For SnS (rock salt), we look for the pressure that gives a lattice parameter a of 5.700 Å within 0.006 Å. The lattice parameter a is calculated with LC-ωPBE, using VASP 6.6.1. The available settings are 0, 1.5, 3 and 4.5 GPa. Values between them cannot be run.

The first setting tried is 0 GPa, which gives 5.737 Å. At this point the result is too high. It is known that pressure usually shortens the lattice parameters. Applying this, the next setting is 3 GPa, and the run gives 5.659 Å. A linear estimate from the last two runs puts the target near 1.4 GPa. We use the closest available setting, 1.5 GPa. It gives 5.696 Å. With 5.696 Å at 1.5 GPa, the target of 5.700 Å is met.